### Crystals of space group P3m1: a search on elastic constant C33

There are 12 crystals of space group P3m1 to choose from. We want one whose elastic constant C33 is 366.06 GPa, to within 10.00 GPa. The elastic constant C33 is calculated for each candidate in turn, with tblite 0.8.0 at the GFN1-xTB level. Earlier calculations give the mean nearest-neighbour distance of each candidate. The table below lists them.

\begin{tabular}{lr}
\hline
candidate & mean nearest-neighbour distance (Å) \\
\hline
Ge15Pb & 2.521 \\
GaB3As2N2 & 1.857 \\
Si4SnC5 & 1.934 \\
HfV5CN5 & 2.019 \\
Si5Ge4Sn3 & 2.490 \\
Al3AsP2 & 2.389 \\
Al6SbP5 & 2.400 \\
Ga3InAs4 & 2.486 \\
Al4Ga2As5N & 2.312 \\
Al3BAs2P2 & 2.255 \\
Si3Ge2Sn & 2.460 \\
NbSi5C6 & 1.938 \\
\hline
\end{tabular}

In earlier results for crystals of space group P3m1, candidates whose mean nearest-neighbour distance is larger mostly have an elastic constant C33 that is lower. We rely on this when choosing.

For Ga3InAs4, the first candidate, we get 124.91 GPa. The result is below the target. The next candidate should have a smaller mean nearest-neighbour distance. We take NbSi5C6, whose mean nearest-neighbour distance is 1.938 Å, and get 368.17 GPa. This is the crystal the search was after. It took two runs to find it.